Using PBE in VASP, we searched for the pressure at which the lattice parameter a of TiWN2 (R-3m) equalled 2.993 Å within 0.001 Å. Runs could be carried out only at 0, 1.5, 3 and 4.5 GPa, so the search was restricted to these settings.

The first run, at 0 GPa, gave 3.007 Å. Given a value that was too high, and given that pressure usually shortens the lattice parameters, the search moved to 3 GPa. The calculation returned 2.998 Å. From the last two runs, a linear estimate put the target at about 4.7 GPa. The nearest setting we could use was 4.5 GPa. It gave 2.993 Å. The result was close enough to 2.993 Å, within the tolerance, and the search stopped here.